Calculations with MACE-MPA-0 in MACE are used to find which of 9 silicon-doped crystals has a substitution energy of 1.03 eV to within 0.07 eV, treating one candidate at a time.

Values of the change in volume per atom from earlier calculations are available for all candidates and are collected below.

| candidate | crystal structure | defect | change in volume (%) |
|---|---|---|---|
| AlIr | CsCl type | Si-doped, cell of 32 atoms | −0.3 |
| AlGa5P3N3 | P3m1 | Si-doped, cell of 36 atoms | 5.3 |
| Li3PO4 | Pmn2_1 | Si-doped, cell of 32 atoms | 1.8 |
| AlB2AsP2 | Imm2 | Si-doped, cell of 30 atoms | −0.8 |
| ScGa2InO6 | R3 | Si-doped, cell of 40 atoms | −2.7 |
| Al3Pd4Ge | R3 | Si-doped, cell of 32 atoms | −0.6 |
| AlIn5As4P2 | Pmm2 | Si-doped, cell of 24 atoms | −2.7 |
| Ga2PN | P3m1 | Si-doped, cell of 32 atoms | 5.0 |
| Ga3PN2 | P3m1 | Si-doped, cell of 36 atoms | −0.3 |

In earlier results for silicon-doped crystals, the substitution energies and changes in volume per atom mostly rise together: a larger change in volume per atom goes with a higher substitution energy. The search draws on this.

The search starts with Si-doped Al3Pd4Ge, for which the calculation gives −0.32 eV. Because the result lies below the target, the choice falls on a crystal with a larger change in volume per atom, namely Si-doped Ga2PN (5.0 %). The calculated value is 1.35 eV. To bring the result down, a candidate with a smaller change in volume per atom is needed. The next calculation is for Si-doped Li3PO4, with a change in volume per atom of 1.8 %, and gives 1.01 eV. This satisfies the tolerance, so the crystal is the one sought. The search required three runs in total.